The task is to find the biaxial strain in the (001) plane at which the minimum direct gap of Pb3Te2S (I4/mmm) reaches 0.68 eV, within 0.01 eV. We answer this with HSE03 calculations in VASP 6.6.1. We did not relax the structures with the same method. They had already been relaxed with r2SCAN. You can pick from -1.6, -0.8, 0, +0.8 and +1.6 %, and no other settings are possible for the runs.

The first setting is 0 %, which gives 0.61 eV.

The value is below the target, but from a single run we cannot tell the direction. A second run at -1.6 % gives 0.44 eV.

A linear estimate from the last two runs points to about +0.66 %. We take +0.8 %, the closest available setting, and get 0.68 eV.

This is within the tolerance of the target, so the search stops here.